Searching crystals that contain zinc for a wanted band gap

Our task is to find, among 9 crystals that contain zinc, a crystal whose band gap is 1.618 eV, within 0.070 eV. We use PBE in VASP 6.6.1 and calculate one candidate after another.

Earlier calculations give us the mean nearest-neighbour distance of every candidate, listed here:

| candidate | mean nearest-neighbour distance (Å) |
|---|---|
| ZnPd (CsCl type) | 2.6591 |
| MnZnNi2 (Pmmm) | 2.5202 |
| Zn4SeS3 (Cm) | 2.3685 |
| Mg3ZnSeS3 (Cm) | 2.4286 |
| Nb3ZnNi (I4mm) | 2.7200 |
| ZnCd3Te4 (P3m1) | 2.7948 |
| ZnCu2SiSe4 (I-4) | 2.3807 |
| ZnO (wurtzite) | 2.0027 |
| Cu2ZnSnSe4 (Amm2) | 2.4531 |

For crystals that contain zinc, a larger mean nearest-neighbour distance mostly goes with a smaller band gap, as earlier results show. That helps us decide which candidate to try. Our first candidate, Nb3ZnNi, gives 0.000 eV. That is too low, so next we try a crystal with a smaller mean nearest-neighbour distance: Zn4SeS3, whose mean nearest-neighbour distance is 2.3685 Å. It gives 1.649 eV. This crystal meets the target of 1.618 eV, so no more candidates need to be checked. In total the search took two runs.